# Selecting a crystal from crystals of space group Fmm2 by its minimum direct gap

In this section I try to find which of 9 crystals of space group Fmm2 has a minimum direct gap of 0.82 eV to within 0.20 eV, calculating the minimum direct gap of one candidate after another with HSE06@PBE in GPAW. The crystal structures used here had already been relaxed with PBE before these calculations were carried out.

The table below lists the known mean atomic mass of all the candidates.

```
candidate,mean atomic mass (u)
Si3SnO8,27.58
Al2Ga2PN3,33.30
ZrSi3O8,25.29
AlGaIn2N4,47.80
K2Au2I3Cl3,95.92
AlGaIn2As4,78.25
Mg2Zn2TeSe3,67.99
AlGaIn2P4,56.28
Al3InAs2P2,50.94
```

For crystals of space group Fmm2, earlier results indicate that a higher mean atomic mass usually goes together with a smaller minimum direct gap. This helped in deciding which candidate to try.

The search begins with AlGaIn2N4, for which the calculation gives 1.72 eV. Since the result is too high, I chose a crystal with a higher mean atomic mass next, namely AlGaIn2P4 (56.28 u), and it gives 1.98 eV. Against the rule of thumb, AlGaIn2P4 moved the result further from the target, which shows that the mean atomic mass alone does not decide the outcome, and the search goes on. Because the last result is too high, AlGaIn2As4 was taken next, as its mean atomic mass of 78.25 u is higher, and the calculation gives 0.75 eV. Since this result lies within the tolerance, this crystal is the one being looked for, and the search was complete after three runs.